For In6Sn (C2/m), the aim is a volume per atom of 25.61 Å³, within 0.05 Å³, by adjusting the biaxial strain in the (001) plane. Each run is calculated with PBEsol in VASP 6.6.1. No settings other than -1.5, -0.75, 0, +0.75 and +1.5 % were accessible to the calculations.

At 0 %, the first run yields 25.76 Å³. The result is too high, and because stretching a crystal usually gives it more volume, the search moves to -1.5 %, where the value is 25.25 Å³. By a linear estimate from the last two runs, the target lies at about -0.44 %. The nearest setting, -0.75 %, yields 25.50 Å³. Neither -0.75 % nor 0 %, adjacent among the available settings, gives a result within the tolerance, although the target of 25.61 Å³ lies between them. The better of the two is -0.75 %, with 25.50 Å³. A straight line through both results meets the target at roughly -0.43 %.